The question is which share of Te replaced by S gives In3Sb3Te8Se (Cm) a formation energy of -0.4154 eV/atom, within 0.0100 eV/atom. It is answered by calculations with MACE-MPA-0+D3(BJ), carried out in MACE. Calculations are available only at the following settings: 0, 37.5, 50, 75 and 100 %.

At 0 %, the first run yields -0.2304 eV/atom. With the first value too high at an end of the available range, all remaining settings lie on one side of it. Next comes 37.5 %, at which the result is -0.3104 eV/atom.

A linear estimate based on the last two runs gives about 87 %. Taking the nearest available setting, 75 %, the result is -0.4208 eV/atom. This is within the tolerance, and the search ends after three runs.